Search among crystals that contain zinc for a given band gap

The question is which of 9 crystals that contain zinc has a band gap of 1.3 eV, within 0.1 eV. The band gap is calculated for one candidate at a time with PBE+U in Quantum ESPRESSO. Structures used here come from an earlier relaxation with PBE.

Already known for all candidates, the mean atomic mass is listed below.

```
candidate,mean atomic mass (u)
MgZnIn4O8 (F-43m),48.35
MgZn3O4 (Pm-3m),35.56
MgZnCd2Te4 (Cm),103.11
BaZnF4 (Cmc2_1),46.45
Mg2ZnGeO4 (R3m),31.33
Mg3Zn2O5 (C2/m),28.37
ZnCdSn2O6 (R3),51.12
MgZn3HgS5 (R3m),58.13
MgZnO2 (P4/mmm),30.42
```

In earlier results for crystals that contain zinc, the band gap is mostly smaller where the mean atomic mass is higher. This is used to choose the next candidate.

The first candidate is MgZnO2, with a band gap of 1.8 eV. Since the result is above the target, the next candidate has a higher mean atomic mass. The choice is MgZn3O4 (35.56 u), which gives 1.3 eV. Here the search stops, since this crystal meets the target within the tolerance.